Among 16 crystals that contain manganese, we look for one with a formation energy of 0.146 eV/atom, within 0.030 eV/atom. Each candidate is calculated in turn, using PBEsol in GPAW. The candidates and their known mean atomic masses are as follows.

```
candidate	structure	mean atomic mass (u)
MnFeB2	Pmn2_1	33
MnZnS2	Cm	46
MnPtSb	half-Heusler	124
MnHgTe2	Cm	128
MnHgTe2	Pmmm	128
Na2MnF4	I4/mmm	25
MnCo2Sn	Heusler	73
MnOsSn	P6_3/mmc	121
MnFeNi2	I-4m2	57
HfMnSi2	Pmn2_1	72
MnW	Cmm2	119
MnCoB2	Pmn2_1	34
Mn2S3	R-3c	41
MnAuSb	P4/nmm	125
MnFeGe2	P2_1	64
MnCoNiPt	P4mm	92
```

For crystals that contain manganese, previous results suggest that the formation energy is mostly higher where the mean atomic mass is higher. The choice is guided by this. The search begins with MnOsSn, which gives 0.398 eV/atom. That is too high, so next we take a crystal with a lower mean atomic mass: MnW, whose mean atomic mass is 119 u. It gives 0.147 eV/atom. That matches 0.146 eV/atom within the tolerance, so this crystal is the one sought, found after two runs.